Which strain along [001] under uniaxial stress gives NaAgO (I4/mmm) the required volume per atom

The task is to find the strain along [001] under uniaxial stress at which the volume per atom of NaAgO (I4/mmm) reaches 18.09 Å³, within 0.02 Å³. PBE calculations in VASP provide the answer. The setup permits calculations at -2, -1, 0, +1 and +2 % and at no other settings.

A first calculation at −1 % returns 17.75 Å³. The current result is too low, and stretching a crystal usually gives it more volume. The search therefore tries +1 % next and obtains 17.98 Å³. A straight line through the last two runs reaches the target at about +2.0 %. The nearest available setting is +2 %, which gives 18.09 Å³. That result meets the tolerance, and the search ends after three runs.